The question was at which biaxial strain in its plane the electron affinity of W2MoS6 (single layer) reaches 3.839 eV, within 0.004 eV. It was answered by calculations with PBEsol in VASP. Runs can only be carried out at the following settings: -1, -0.5, 0, +0.5 and +1 %.

A first run was made at 0 % and gave 3.926 eV.

Too high a value was obtained, and one run does not show which way to go. A second run at -1 % gave 3.828 eV.

As the target is bracketed by the runs at -1 % and 0 %, a run at -0.5 %, between them, followed and gave 3.839 eV.

The tolerance is met by this value, so the search was concluded.